## Finding a crystal with a set volume per atom among crystals that contain magnesium

Here the question was which of 15 crystals that contain magnesium reaches a volume per atom of 23.30 Å³, to within 0.70 Å³. The candidates were done one after another with LDA in VASP 6.6.1.

Before starting, we already had the mean atomic mass for all candidates, given in the following table.

| candidate | mean atomic mass (u) |
|---|---|
| CaMg2Bi2 (P-3m1) | 101 |
| MgSc3 (Fm-3m) | 40 |
| Mg2FeH6 (Fm-3m) | 12 |
| MgF2 (rutile) | 21 |
| MgZn3 (Cu3Au type) | 55 |
| MgZn3 (P-6m2) | 55 |
| CsMg3 (Pmm2) | 51 |
| Mg2Sb3 (P-3m1) | 83 |
| MgSe (rock salt) | 52 |
| MgZrF6 (Fm-3m) | 29 |
| Mg2NCl (R-3m) | 25 |
| MgH2 (rutile) | 9 |
| MgSc2Se4 (spinel) | 61 |
| KMgF3 (cubic perovskite) | 24 |
| LiMg (R-3m) | 16 |

A helpful pattern from earlier work on crystals that contain magnesium is that those with a higher mean atomic mass mostly have a larger volume per atom. We can use that to decide which candidate to try.

1. I started with Mg2NCl, which gives 13.26 Å³.
2. That is too low, so the next candidate should have a higher mean atomic mass: MgSc2Se4, with a mean atomic mass of 61 u. It gives 23.65 Å³.

This is close enough to the target of 23.30 Å³, so the search ends here, after two runs.